## Dependence of the mean nearest-neighbour distance of WMo3S8 (Imm2) on the share of S replaced by Se

Calculations with r2SCAN+D3(BJ), performed in VASP 6.6.1, are used to find the share of S replaced by Se at which WMo3S8 (Imm2) has a mean nearest-neighbour distance of 2.465 Å, allowing a deviation of 0.006 Å. Calculations are available only at the settings 0, 12.5, 50, 75 and 100 %.

At 100 %, the first calculation yields 2.526 Å.

First run: extreme setting, value too high. Only the settings on one side remain, so 50 % comes next. Result: 2.440 Å.

From the last two runs, a linear estimate puts the target at roughly 65 %. At 75 %, the nearest setting available, the result is 2.465 Å.

That result is within the tolerance, and the search is complete after three runs.

The complete sequence of runs is shown in the table that follows, from first to last.

| share replaced (%) | mean nearest-neighbour distance (Å) |
|---|---|
| 100 | 2.526 |
| 50 | 2.440 |
| 75 | 2.465 |